Using PET-OMat-S in UPET, we work through 9 crystals of four elements, one at a time, in search of a bulk modulus of 22.9 GPa within 5.0 GPa. For each candidate, the volume per atom is already known from earlier calculations:

\begin{tabular}{lrr}
\hline
candidate & structure & volume per atom (Å³) \\
\hline
Fe2NiPdB2 & Cm & 9.8 \\
SrMnNO2 & P4/mmm & 12.2 \\
Y2TiMnO6 & P2\_1/m & 12.0 \\
CsRbCd2Br6 & Fm-3m & 35.2 \\
CoNi2PdSi8 & Cm & 13.8 \\
Na3LiGe8N12 & Cm & 12.3 \\
AlIn3Bi2Sb2 & Cm & 36.6 \\
In6Ni4CuAu & Immm & 18.7 \\
Zr3TiSi4Ge4 & C222 & 17.0 \\
\hline
\end{tabular}

Earlier results for crystals of four elements show that those with a larger volume per atom mostly have a lower bulk modulus. This guides the choice of candidates.

1. The first candidate is CoNi2PdSi8, and its bulk modulus comes out as 145.4 GPa.
2. This is too high, so we turn to a crystal with a larger volume per atom: CsRbCd2Br6, with 35.2 Å³, which gives 25.1 GPa.

The result matches the target within the tolerance, which identifies this crystal as the one sought.